**Candidates among crystals of space group R3m for a required minimum direct gap**

The question is which of 8 crystals of space group R3m has a minimum direct gap of 1.113 eV, within 0.070 eV. Candidates were calculated one after another with r2SCAN+D4 using VASP 6.6.1.

The candidates are listed below together with their volume per atom, as determined in earlier calculations.

<table>
<tr><th>candidate</th><th>volume per atom (Å³)</th></tr>
<tr><td>InBiTe3</td><td>33.548</td></tr>
<tr><td>Zn4CdSe2S3</td><td>21.701</td></tr>
<tr><td>InBiSe3</td><td>27.445</td></tr>
<tr><td>BiSbTe2Se</td><td>32.213</td></tr>
<tr><td>Al2Ga3P5</td><td>20.128</td></tr>
<tr><td>BiSbTe3</td><td>34.146</td></tr>
<tr><td>InBiS3</td><td>24.374</td></tr>
<tr><td>GaS</td><td>21.682</td></tr>
</table>

For crystals of space group R3m, earlier results indicate that the minimum direct gap is mostly smaller where the volume per atom is larger. This was taken into account when the candidates were chosen. For GaS, the first candidate, the calculation gave 2.293 eV. This result is too high, so a candidate with a larger volume per atom was taken next: BiSbTe2Se, with a volume per atom of 32.213 Å³. It gave 0.394 eV. A straight line through the last two results places the target at a volume per atom of about 28.226 Å³. Of the remaining candidates, InBiSe3 comes nearest (27.445 Å³), and it gave 1.135 eV. This crystal was therefore identified as the one sought, after three runs.